At what biaxial strain in the (001) plane does the mean nearest-neighbour distance of Si5GeN8 (Pm) reach 1.7557 Å, within 0.0010 Å? We answer this with MACE-MPA-0 calculations in MACE 0.3.16. Pick from -1.5, 0, +1.5 and +3 %. Those are the only settings we can run.

The first run, at 0 %, gives 1.7473 Å. With the value too low, we look to what we know: stretching a crystal usually moves its atoms apart. This points to +1.5 %, which gives 1.7535 Å. Good direction, but we need more. At +3 % the result is 1.7595 Å. The target of 1.7557 Å is bracketed by +1.5 % and +3 %, which are neighbouring settings. Both results still fall outside the tolerance. We report +1.5 % as the closest, with 1.7535 Å. If we draw a straight line between the two results, the target sits at about +2.0 %.

The table below lists all of these runs, in the order they were made.

\begin{tabular}{lr}
\hline
strain (\%) & mean nearest-neighbour distance (Å) \\
\hline
0 & 1.7473 \\
1.5 & 1.7535 \\
3 & 1.7595 \\
\hline
\end{tabular}